There are 13 candidates, all of them crystals of space group I4/mmm. We want one with a density of 3.53 g/cm³, accurate to 0.30 g/cm³. The calculations use PBEsol, run in VASP. The mean atomic mass of each candidate is already known. It is listed below.

\begin{tabular}{lr}
\hline
candidate & mean atomic mass (u) \\
\hline
ZrRu2Si2 & 69.91 \\
Rb2SnBr2Cl4 & 65.69 \\
YScPb & 113.69 \\
CdHg2 & 171.20 \\
Hf2Nb2CrN5 & 66.48 \\
ZnHg2N2 & 98.91 \\
CaCo2Ge2 & 60.64 \\
Ir2RuSi6 & 72.67 \\
Gd2CuO4 & 63.15 \\
NdCo2Ge2 & 81.47 \\
TiBe12 & 12.00 \\
K2CoF4 & 30.45 \\
LiCu2Sb2 & 75.51 \\
\hline
\end{tabular}

Earlier results give us a guide for crystals of space group I4/mmm. The mean atomic mass and the density mostly rise together in them. So a higher mean atomic mass points to a higher density.

The first candidate is Gd2CuO4. Its density comes out as 8.37 g/cm³. The result exceeds the target. The next candidate should have a lower mean atomic mass. We take TiBe12, whose mean atomic mass is 12.00 u, and obtain 2.35 g/cm³. The linear estimate gives a mean atomic mass of 22.03 u. The best match left is K2CoF4, at 30.45 u. The calculation gives 3.35 g/cm³. The result agrees with the target 3.53 g/cm³ within the tolerance. The search ends with this crystal after three runs.